Calculations with SCAN, run in VASP 6.6.1, are used to locate the biaxial strain in the (001) plane at which the mean nearest-neighbour distance of NbMoC2 (Pmm2) comes to 2.2207 Å, with a tolerance of 0.0008 Å. Calculations are available at -0.5, 0, +0.5 and +1 % and at no other settings.

Starting at -0.5 % gives a value of 2.2058 Å. It is known that stretching a crystal usually moves its atoms apart. Given a value that is too low, the search turns to 0 %, where the result is 2.2108 Å. According to a straight line through the two most recent results, the target lies at about +0.99 %. Since the nearest setting available is +1 %, the next run is made there and gives 2.2208 Å. This lies within the tolerance of the target, and the search ends after three runs.